The goal is a density of states near the Fermi level of 0.77 states/eV per atom, within 0.02 states/eV per atom, among 9 crystals that contain niobium. We calculate candidates one by one with PBE in VASP 6.6.1. For each candidate, we already know the mean nearest-neighbour distance from previous calculations. The table collects these values.

| candidate | structure | mean nearest-neighbour distance (Å) |
|---|---|---|
| Sc2Nb2AgAu | Cm | 2.962 |
| NbMnRu2 | Heusler | 2.682 |
| HfNbSi2 | Pmmn | 2.637 |
| Zr2Nb2MoC5 | R-3m | 2.259 |
| Nb2WGe6 | C222 | 2.663 |
| TaNb3Sb2As2 | Cm | 2.670 |
| NbWMo2 | P2/m | 2.757 |
| TaNbN2 | C2/m | 2.152 |
| Sr2NbSnO6 | C2/m | 2.132 |

For crystals that contain niobium, earlier results link a larger mean nearest-neighbour distance to a higher density of states near the Fermi level in most cases, and we pick candidates accordingly.

The first candidate is TaNbN2, and its density of states near the Fermi level comes out as 0.36 states/eV per atom. Too low, so we pick NbWMo2, with a larger mean nearest-neighbour distance of 2.757 Å, and get 0.47 states/eV per atom. The value falls short, and Sc2Nb2AgAu (mean nearest-neighbour distance 2.962 Å, which is larger) comes next, giving 0.78 states/eV per atom. The search therefore ends with this crystal as the one we are looking for.